Here we search for the biaxial strain in the (110) plane at which the mean nearest-neighbour distance of AlN (rock salt) equals 1.99 Å to within 0.01 Å, using r2SCAN in VASP 6.6.1. The workflow supports runs at -4.5, -3, -1.5 and 0 % and at no other settings.

At 0 %, the first run gives 2.02 Å.

So far the result is too high. We know that stretching a crystal usually moves its atoms apart, and that points the search toward −1.5 %. The run with −1.5 % gave 1.99 Å. This meets the target of 1.99 Å within the tolerance, so no further runs are needed.